# A search among crystals that contain niobium for a given formation energy

This search covers 13 crystals that contain niobium. We seek a formation energy of -0.4929 eV/atom within 0.0300 eV/atom. Each candidate is calculated in turn with PET-OMat-S in UPET.

Known values of mean nearest-neighbour distance from earlier calculations:

```json
[
  {"candidate": "TaNb4Ru5", "structure": "P2/m", "mean nearest-neighbour distance (Å)": 2.67},
  {"candidate": "Ta2Nb3MoC6", "structure": "P3m1", "mean nearest-neighbour distance (Å)": 2.22},
  {"candidate": "Nb2CoCuSn2", "structure": "P3m1", "mean nearest-neighbour distance (Å)": 2.63},
  {"candidate": "Hf3Nb4", "structure": "Fmm2", "mean nearest-neighbour distance (Å)": 2.84},
  {"candidate": "NbW6", "structure": "Fmmm", "mean nearest-neighbour distance (Å)": 2.75},
  {"candidate": "HfNbSi", "structure": "Ima2", "mean nearest-neighbour distance (Å)": 2.67},
  {"candidate": "Nb3Al7Pt2", "structure": "Fmmm", "mean nearest-neighbour distance (Å)": 2.76},
  {"candidate": "NbMoAs2", "structure": "Imm2", "mean nearest-neighbour distance (Å)": 2.59},
  {"candidate": "NbAl2", "structure": "I4/mmm", "mean nearest-neighbour distance (Å)": 2.75},
  {"candidate": "HfNb4C3", "structure": "P6_3/mmc", "mean nearest-neighbour distance (Å)": 2.33},
  {"candidate": "TaNb3As2P2", "structure": "Pmm2", "mean nearest-neighbour distance (Å)": 2.57},
  {"candidate": "NbAsSe4", "structure": "Cmmm", "mean nearest-neighbour distance (Å)": 2.60},
  {"candidate": "TaNbP2", "structure": "P4/mmm", "mean nearest-neighbour distance (Å)": 2.54}
]
```

Among crystals that contain niobium, those with a larger mean nearest-neighbour distance mostly have a higher formation energy, according to earlier results. The search uses this trend.

First, TaNb4Ru5: the formation energy is -0.2402 eV/atom.

Since the value is too high, we try TaNbP2. Its mean nearest-neighbour distance of 2.54 Å is smaller. The result is -0.5037 eV/atom.

This crystal matches the target of -0.4929 eV/atom. No further candidates are needed.